# Biaxial strain in the (001) plane as a means of setting the volume per atom of Cu2SnS3 (Cc)

Using SIESTA at the WC level, we search for the biaxial strain in the (001) plane at which the volume per atom of Cu2SnS3 (Cc) equals 19.474 Å³ within 0.050 Å³. In the present work, only the settings -2.4, -1.2, 0, +1.2 and +2.4 % were accessible to calculation.

At 0 %, the first result is 19.842 Å³. The value obtained so far is too high. Since stretching a crystal usually gives it more volume, the next run used -1.2 %, which gave 19.578 Å³. The direction was right but the step too small. A run at -2.4 %, further along, gives 19.320 Å³. Although -2.4 % and -1.2 % are neighbouring settings whose results enclose the target of 19.474 Å³, both remain outside the tolerance. The search therefore ends without a match. The closest result, 19.578 Å³, belongs to -1.2 %, and interpolation suggests that the target would be reached at about -1.7 %.